## Biaxial strain in the (001) plane as a handle on the density of LaNbO4 (I4_1/a)

The question here is which biaxial strain in the (001) plane brings the density of LaNbO4 (I4_1/a) to 5.581 g/cm³, with a tolerance of 0.005 g/cm³. The runs were done with PBE in the unnamed code. Runs are possible only at the following settings: 0, +0.5, +1 and +1.5 %.

At 0 %, the first result is 5.671 g/cm³. Because stretching a crystal usually lowers its density, a value that is too high calls for +1 % next. This run gives 5.609 g/cm³. A straight line through the two latest results hits the target at about +1.45 %. The closest setting is +1.5 %, with a result of 5.578 g/cm³. That is close enough to the target of 5.581 g/cm³, and the search stops.